Searching crystals that contain magnesium for a target volume per atom

The question is which of the 14 crystals that contain magnesium reaches a volume per atom of 26.1 Å³ within 0.8 Å³. Each candidate gets its own calculation with PBE+D3(BJ) in VASP. The candidates and their known mean atomic mass are as follows:

```
candidate   structure  mean atomic mass (u)
Mg2Cd2TeS3       P3m1                 62.15
Mg4I5Br3           Cm                 80.95
MgSn5O6          P4mm                 59.49
MgAlGaS4          R3m                 35.61
MgSnO2         P4/nmm                 43.75
MgSiN2         Pna2_1                 20.10
Mg5ZnO6         P-4m2                 23.57
MgBr2       CdI2 type                 61.37
MgSnO2           I4mm                 43.75
Mg3ZnO4        P4/mmm                 25.29
MgCdI2Br2        Pmm2                 91.72
MgSnAs2           R3m                 73.21
MgO             Pm-3n                 20.15
Mg2PI             R3m                 51.62
```

Earlier results on crystals that contain magnesium give a trend. Where the mean atomic mass is higher, the volume per atom is mostly larger. The choice of candidate follows it.

Mg4I5Br3 goes first and gives 31.1 Å³. Since this exceeds the target, the search moves to a lower mean atomic mass. Mg2Cd2TeS3 has 62.15 u and gives 25.8 Å³. This crystal matches the target. The search ends after two runs.